A value of the strain along [110] under uniaxial stress is looked for at which the uniaxial stress of GaAlN2 (P4/mmm) lies within 0.400 GPa of −2.163 GPa. The calculations are done in VASP 6.6.1 with PBEsol. Calculations can be run only at the following settings: -1.5, -0.75, +0.75 and +1.5 %.

The search is started at +0.75 %, where 2.080 GPa is obtained. So far the result is too high. It is known that more stretching needs more tensile stress. Accordingly, −0.75 % is tried next, and −2.260 GPa is obtained. The result is close enough to the target, −2.163 GPa, and no further runs are needed. In total, two runs were made. When the results of the runs are interpolated, a setting of about −0.716 % is found for exactly −2.163 GPa.